Here we look for the pressure at which the change in volume per atom of NiAs (NiAs type) equals -1.4 %, within 0.2 %, based on PBEsol calculations in VASP 6.6.1. Runs are available only at the following settings: 2.5, 5, 7.5 and 10 GPa.

A first run at 7.5 GPa yields -4.3 %.
The value is below the target, and a single run cannot tell the direction. A second run at 10 GPa gives -5.5 %.
A linear estimate based on the last two runs suggests 1.5 GPa. Since 2.5 GPa is the nearest setting available, that is where the next run goes. It gives -1.5 %.
That is within the tolerance, so the search ends here.